At which biaxial strain in its plane does the mean nearest-neighbour distance of CdI2 (single layer) reach 2.9942 Å, within 0.0020 Å? We answer this with r2SCAN calculations in VASP. The setting must come from the list -2, -1, 0, +1 and +2 %, as these are the only values at which a run is possible.

At 0 %, the starting point, the calculation yields 3.0134 Å. So far the value is too high. Given that stretching a crystal usually moves its atoms apart, the search turns to −1 %, where the calculation yields 3.0036 Å. A straight line through the two latest runs meets the target near −2.0 %. The closest setting on offer is −2 %. It returns 2.9942 Å. This meets the target 2.9942 Å within the tolerance and ends the search after three runs.